Finding the thickness of a film with (010) faces that sets the mean nearest-neighbour distance of WSiGe (Pmmn)

This search finds the thickness of a film with (010) faces for which the mean nearest-neighbour distance of WSiGe (Pmmn) equals 2.5451 Å within 0.0020 Å. Calculations: PET-MAD-S 1.6, UPET. The search is limited to 4, 8.1, 12.1 and 16.1 Å. Runs at other settings are not possible.

A first calculation at 16.1 Å returns 2.5897 Å. The first run used an end setting and gave a value that was too high. Only settings on one side remain. The next is 8.1 Å, which gives 2.5673 Å.

Right direction, but too short. We continue to 4 Å and get 2.5453 Å. That matches 2.5451 Å within the tolerance, and the search is done.